### Adjusting strain along [001] under uniaxial stress to reach a target volume per atom in ReWO6 (P4/mmm)

The aim is to find the strain along [001] under uniaxial stress at which the volume per atom of ReWO6 (P4/mmm) reaches 13.65 Å³, within 0.02 Å³, using AM05 calculations in SIESTA 5.4.2. We can run the calculations at 0, +1, +2 and +3 %, and at no other settings.

At 0 %, the first result is 13.54 Å³.

Our value at this stage is too low, and stretching a crystal usually gives it more volume. The next setting is therefore +1 %, with a result of 13.66 Å³.

This lies within the tolerance, so the search ends here.

Exactly 13.65 Å³ would correspond to about +0.92 %, interpolated between the runs.